The task: find one of 10 crystals that contain indium whose effective electron mass is 0.06 mₑ, within 0.01 mₑ. We calculate candidates one by one with r2SCAN in the unnamed code. The table below shows the band gap for each candidate, taken from earlier calculations.

<table>
<tr><th>candidate</th><th>structure</th><th>band gap (eV)</th></tr>
<tr><td>InPO4</td><td>Cmmm</td><td>1.8</td></tr>
<tr><td>Al2InN3</td><td>P6_3mc</td><td>1.7</td></tr>
<tr><td>ScGaIn2O6</td><td>P-6m2</td><td>2.5</td></tr>
<tr><td>GaInAg2Se4</td><td>P222_1</td><td>0.6</td></tr>
<tr><td>Al3InSb2P2</td><td>R3m</td><td>0.9</td></tr>
<tr><td>Sc3Al3GaIn4BN12</td><td>P3</td><td>1.7</td></tr>
<tr><td>ScInN2</td><td>Fd-3m</td><td>2.1</td></tr>
<tr><td>AlInP2</td><td>R3m</td><td>1.6</td></tr>
<tr><td>ZnIn2SnO6</td><td>R3</td><td>1.9</td></tr>
<tr><td>AlGa2InSbAs3</td><td>Pm</td><td>0.7</td></tr>
</table>

Earlier data on crystals that contain indium show a trend. Those with a larger band gap mostly also have a larger effective electron mass. We let this trend guide the search. We start with InPO4. The result is 0.27 mₑ. Above the target. Next comes AlGa2InSbAs3, with a smaller band gap of 0.7 eV. It gives 0.06 mₑ. This is within the tolerance of the target, and the search stops after two runs.